The mean nearest-neighbour distance of CdTe (zinc blende) depends on the share of Te replaced by Se. We look for the share of Te replaced by Se that gives 2.7515 Å, within 0.0090 Å. For this we run MACE-MPA-0 calculations in MACE. The runs are limited to 0, 25, 50, 75 and 100 %.

A first run at 25 % gives 2.7801 Å. The result is above the target. We do not yet know the direction. A second run at 75 % gives 2.7298 Å. A linear estimate from the last two runs points to about 53 %. We take the nearest setting, 50 %. The result is 2.7560 Å. The tolerance is met. The search took three runs in total.